Finding the pressure that gives GeTe (R3m) a target lattice parameter c

I searched for the pressure at which the lattice parameter c of GeTe (R3m) comes to 10.52 Å, with a tolerance of 0.02 Å, running PBEsol in SIESTA 5.4.2. Runs are only possible at 0, 1, 2 and 4 GPa, so I'll stick to those.

My first run was at 0 GPa, which gives 10.57 Å. The current value is too high. I went to 2 GPa because pressure usually shortens the lattice parameters, and that run returned 10.38 Å. The target lies between the results at 0 GPa and 2 GPa, so I tried 1 GPa, which is in between. It gives 10.51 Å. That meets the target: at 1 GPa I get 10.51 Å, after three runs in total. For exactly 10.52 Å, interpolation between the runs gives about 0.83 GPa.